Which of the crystals with the rock-salt structure has the shear modulus I need

Goal: find which of 11 crystals with the rock-salt structure comes to a shear modulus of 69.69 GPa, within 3.00 GPa. I ran PBEsol in VASP 6.6.1, one candidate after another.

From earlier calculations I have the mean nearest-neighbour distance for every candidate:

| candidate | mean nearest-neighbour distance (Å) |
|---|---|
| EuTe | 3.186 |
| NaF | 2.314 |
| ZrB | 2.432 |
| GeSn | 2.852 |
| KF | 2.655 |
| CsF | 2.979 |
| YO | 2.379 |
| RbF | 2.805 |
| TaC | 2.222 |
| LaN | 2.624 |
| SiSb | 2.795 |

Among crystals with the rock-salt structure, a larger mean nearest-neighbour distance has mostly gone with a lower shear modulus in earlier results, so I let that guide which candidate to try.

The search starts at GeSn, whose shear modulus is 20.42 GPa.

To bring the value up I chose KF, with a smaller mean nearest-neighbour distance (2.655 Å). It gives 18.27 GPa.

For KF the value went the wrong way despite its mean nearest-neighbour distance. The rule of thumb does not hold every time, and I carried on. To bring the value up I chose ZrB, with a smaller mean nearest-neighbour distance (2.432 Å). It gives 86.73 GPa.

To bring the value down I chose LaN, with a larger mean nearest-neighbour distance (2.624 Å). It gives 69.29 GPa.

This crystal fits the target within the tolerance, and I stopped the search after four runs.